We sought the biaxial strain in the (100) plane at which ZrSi5N8 (Pm) had a volume per atom of 11.44 Å³, within 0.02 Å³, and answered the question with PBE in VASP 6.6.1. Calculations could be performed at -2.4, -1.6, -0.8 and 0 %, and at these settings alone.

The value obtained in the first run, at 0 %, was 11.68 Å³. Because stretching a crystal usually gives it more volume, and the value up to this point was too high, -0.8 % was taken as the next setting. It yielded 11.57 Å³.

A straight line through the two most recent runs met the target at roughly -1.75 %. Since -1.6 % was the nearest available setting, it was taken next. It gave 11.45 Å³. The result was therefore close enough to the target of 11.44 Å³, and no further runs were made.